Search for a target maximum zone-centre phonon frequency without LO shift among crystals that contain yttrium

The aim is to find which of 12 crystals that contain yttrium has a maximum zone-centre phonon frequency without LO shift of 978.9 cm⁻¹, within 30.0 cm⁻¹. The maximum zone-centre phonon frequency without LO shift is calculated for one candidate at a time with PBE in the unnamed plane-wave code.

Values of mean nearest-neighbour distance from earlier calculations are available for all candidates and are given below.

| candidate | structure | mean nearest-neighbour distance (Å) |
|---|---|---|
| CsYWMoO8 | P3m1 | 1.950 |
| YSc2AlN4 | R3m | 2.235 |
| YTe | rock salt | 3.085 |
| LuYTi2O6 | P4/mmm | 2.094 |
| YScAlN3 | P3m1 | 2.229 |
| YGaO3 | R3c | 2.021 |
| YVO3 | cubic perovskite | 2.070 |
| Y3ZnTlP4 | P-43m | 2.640 |
| Cs2YAgF6 | Fm-3m | 2.444 |
| Y2Si2O7 | C2/m | 1.755 |
| YAlO3 | Imma | 1.974 |
| YNbO4 | Cmmm | 2.035 |

Previous results for crystals that contain yttrium show mean nearest-neighbour distance and maximum zone-centre phonon frequency without LO shift varying in opposite directions in most cases, those with a larger mean nearest-neighbour distance having a lower maximum zone-centre phonon frequency without LO shift. This was used to direct the search.

The first candidate is Cs2YAgF6, with a calculated maximum zone-centre phonon frequency without LO shift of 464.3 cm⁻¹.

The result lies below the target, so Y2Si2O7, whose mean nearest-neighbour distance is smaller at 1.755 Å, is calculated next. It yields 1040.2 cm⁻¹.

A linear estimate from the last two results places the target near a mean nearest-neighbour distance of 1.828 Å. The closest remaining candidate is CsYWMoO8 (1.950 Å), which gives 964.8 cm⁻¹.

As the result lies within the tolerance, the search ended with this crystal.